Target: a band gap of 1.694 eV ± 0.070 eV for Ge (diamond). Parameter varied: thickness of a hydrogen-capped film with (001) faces. Method: PBE, GPAW. The available settings are limited to 5.8, 10.1, 14.4 and 18.7 Å, and each run uses one of these.

First setting: 10.1 Å. Result: 0.930 eV.

The value falls short of the target, and one run does not show which way to go, so 14.4 Å is tried next. It gives 0.552 eV.

The result moved away from the target, so the direction is reversed and 5.8 Å is tried, yielding 1.692 eV.

This is within the tolerance, and the search ends.

All calculations performed are summarised in the following table, in chronological order.

```
thickness (Å)  band gap (eV)
10.1                   0.930
14.4                   0.552
5.8                    1.692
```